Which of 12 crystals of space group Pm that contain nitrogen has an effective electron mass of 0.331 mₑ, to within 0.020 mₑ? To find out, the effective electron mass is calculated for one candidate at a time with GLLB-SC in GPAW. The crystal structures had already been relaxed with PBEsol before these calculations were made. The band gap of every candidate is known from earlier calculations and is listed here.

| candidate | band gap (eV) |
|---|---|
| GeSn2N4 | 1.65 |
| YAl2Ga4InN8 | 2.69 |
| HfSi5N8 | 5.09 |
| Si3Ge2SnN8 | 4.28 |
| ZrZnAl2N4 | 4.14 |
| Si2Ge3SnN8 | 3.74 |
| Hf2Si2GeSnN8 | 3.16 |
| ZrSi4GeN8 | 4.54 |
| SiGe5N8 | 4.18 |
| HfSi2GeSn2N8 | 3.01 |
| Al3InN4 | 3.62 |
| Si5GeN8 | 6.32 |

Previous results for crystals of space group Pm that contain nitrogen suggest a useful rule: where the band gap is larger, the effective electron mass is mostly larger too. The search makes use of this.

The search opens with Hf2Si2GeSnN8, and the result is 0.382 mₑ. The last result is too high. Going to a smaller band gap means YAl2Ga4InN8, with 2.69 eV, and its result is 0.222 mₑ. Joining the last two results with a straight line gives a band gap of about 3.01 eV for the target, and among the remaining crystals HfSi2GeSn2N8 (3.01 eV) lies nearest. Its result is 0.331 mₑ. With that result, the search has found its crystal, after three runs.